The aim is to find, among 14 crystals that contain magnesium, a crystal with a band gap of 2.037 eV, to within 0.200 eV. Each candidate is calculated in turn with HSE06 in VASP 6.6.1. Before these calculations, all structures were relaxed with r2SCAN. The mean atomic mass is already known for each candidate, as listed below.

```
candidate          mean atomic mass (u)
Mg6ZnO7 (I4/mmm)                   23.1
MgZn2O3 (Cmc2_1)                   33.8
MgV2O6 (C2/m)                      24.7
Mg3SiSe (P3m1)                     36.0
MgC2 (rutile)                      16.1
MgMoN2 (P3m1)                      37.1
Mg2TaN3 (C2/m)                     45.3
Mg2SeS (F-43m)                     39.9
Mg2Zn5CdO8 (Pm)                    38.5
CaMgSe2 (C2/m)                     55.6
Mg3SeS2 (Imm2)                     36.0
MgZn2Cd3O6 (P31m)                  49.0
Mg2ZnCdSe2S2 (Cm)                  56.1
MgHg3O4 (Cmmm)                     86.3
```

Guide for the choice: in earlier results for crystals that contain magnesium, crystals with a higher mean atomic mass have mostly had a smaller band gap.

I start with MgHg3O4, which gives 0.000 eV. Too low. I pick Mg2ZnCdSe2S2, with a lower mean atomic mass of 56.1 u, and get 1.465 eV. Drawing a straight line through the last two points, I expect the target at a mean atomic mass of roughly 44.3 u. I pick Mg2TaN3 (45.3 u) and get 2.123 eV. This crystal fits the requirement. Search complete.